We search 12 crystals that contain chlorine for one whose density of states near the Fermi level equals 1.196 states/eV per atom within 0.020 states/eV per atom. Each candidate requires a calculation with PW91, carried out in GPAW 26.7.0. The geometries entering these calculations come from an earlier relaxation with PBE.

The candidates and their known mean atomic mass are as follows.

\begin{tabular}{lrr}
\hline
candidate & structure & mean atomic mass (u) \\
\hline
Cd2AsCl & R-3m & 83.80 \\
Cd2SbCl & R-3m & 95.51 \\
CsZrCl3 & P6\_3/mmc & 66.10 \\
CsTiCl3 & P6\_3/mmc & 57.43 \\
Cd2BiCl & R-3m & 117.31 \\
CsCuCl3 & P6\_3/mmc & 60.56 \\
Cd2PCl & R-3m & 72.81 \\
PdPtCl8 & Imm2 & 58.51 \\
Sc2PBr2Cl & Pmmm & 52.69 \\
Hg2BiCl & R3m & 161.40 \\
Co2PCl & P-4m2 & 46.07 \\
Pb2SbCl & P4/mmm & 142.90 \\
\hline
\end{tabular}

In earlier results for crystals that contain chlorine, the mean atomic mass and the density of states near the Fermi level mostly move in opposite directions: a higher mean atomic mass goes with a lower density of states near the Fermi level. This is used to select the next candidate. We begin with CsCuCl3, which gives 0.824 states/eV per atom. The result falls short of the target. The next candidate therefore has a lower mean atomic mass: Sc2PBr2Cl (52.69 u), which gives 0.338 states/eV per atom. The calculation for Sc2PBr2Cl does not follow the rule of thumb, since it moved away from the target. The mean atomic mass alone is therefore not decisive, and the search continues. Since the value lies below the target, Co2PCl follows, with its lower mean atomic mass of 46.07 u. It yields 1.186 states/eV per atom. Since this is within the tolerance, this crystal is the one that was looked for.